### Adjusting the biaxial strain in the (0001) plane to obtain a given band gap in BaSr2Ti3O9 (P-3m1)

I looked for the biaxial strain in the (0001) plane at which the band gap of BaSr2Ti3O9 (P-3m1) reaches 3.036 eV, within 0.010 eV, by calculating it with HSE06 in VASP. Before these calculations, I relaxed all structures with PBEsol. Only 0, +0.75, +1.5 and +2.25 % can be used as settings.

Starting at 0 %, I obtain 3.255 eV. First run: an extreme setting, and the value is too high. There is nothing further out in that direction, so the search moves the other way. +1.5 % gives 3.109 eV. A linear estimate from the last two points gives about +2.25 %, so I chose the nearest available setting, +2.25 %. This yields 3.033 eV. This is within the tolerance of the target, so I stopped the search here.